To locate the strain along [100] under uniaxial stress giving a volume per atom of 21.678 Å³ (within 0.020 Å³) for Si3Ge (Fmm2), a series of PBEsol calculations was run in Quantum ESPRESSO 7.5. The grid of settings comprised -1, 0, +1 and +2 % only.

The initial setting was +2 %, giving 22.015 Å³. The run so far had given a value that was too high. The next setting, +1 %, was taken on the side indicated because stretching a crystal usually gives it more volume. It yielded 21.908 Å³. According to a linear estimate based on the last two runs, the target lay at about -1.1 %. The next run was therefore made at -1 %, giving 21.673 Å³. With this result inside the tolerance, the search ended.